This workflow looks for the biaxial strain in the (001) plane that brings the in-plane stress of In3AuSn (Cm) to -0.72 GPa, with a tolerance of 0.06 GPa. The calculations use PBEsol in VASP 6.6.1. Runs are available only at the following settings: -2.4, -1.2, +1.2 and +2.4 %.

The search starts at +1.2 %, where the result is 1.15 GPa.

The next setting follows from the fact that more stretching needs more tensile stress. Since the value so far is too high, the run is made at -1.2 %, and the result is -0.75 GPa.

This result is within the tolerance, so the search ends here.